This section seeks, among 12 crystals of three elements, a crystal whose minimum direct gap equals 0.69 eV to within 0.10 eV, with each candidate calculated in turn using WC as implemented in GPAW 26.7.0. Before these calculations were carried out, the crystal structures had been relaxed with a different method, r2SCAN.

Already known for each candidate is the mean atomic mass, which the following table lists.

```
candidate           mean atomic mass (u)
NbGaO4 (C2/m)                         38
BaMg2Sb2 (I4/mmm)                     86
HfTiO4 (Pc)                           48
InTlS2 (I4/mcm)                       96
InTlSe2 (I4/mcm)                     119
PbSO3 (P2_1/m)                        57
Pb2SeS (P4/nmm)                      131
Ta2ZnO6 (P4_2/mnm)                    58
MgZrO3 (P4mm)                         33
TiSiO4 (P-3m1)                        23
Na3Ag3As2 (R-3m)                      68
HfSiO4 (R-3m)                         45
```

For crystals of three elements, earlier results indicate that a higher mean atomic mass mostly comes with a smaller minimum direct gap. This relation is used to direct the search.

1. The first crystal calculated is PbSO3, which gives 3.12 eV.
2. Because the value exceeds the target, InTlSe2 is tried next, since its mean atomic mass of 119 u is higher. It returns 0.53 eV.
3. Because the value is below the target, InTlS2 is tried next, since its mean atomic mass of 96 u is lower. It returns 0.73 eV.

This crystal is therefore the one that was sought, and the search ends here.